Using PET-OMAD-S in UPET, the biaxial strain in the (0001) plane was adjusted from run to run to bring the density of V3Ga3N8 (P-6) to 4.334 g/cm³, within 0.010 g/cm³. The available settings are limited to -2, -1, 0, +1 and +2 %.

Run 1 is at -1 % and gives 4.437 g/cm³. The value so far is too high. Since stretching a crystal usually lowers its density, the next run used 0 %, which gave 4.385 g/cm³.

The last two runs, joined by a straight line, point to about +1.0 %. Taking the nearest available setting, +1 %, gives 4.334 g/cm³. That lies close enough to 4.334 g/cm³, and the search stops after three runs.

For reference, the runs are summarised below in the order in which they were performed.

```
strain (%)  density (g/cm³)
-1                    4.437
0                     4.385
1                     4.334
```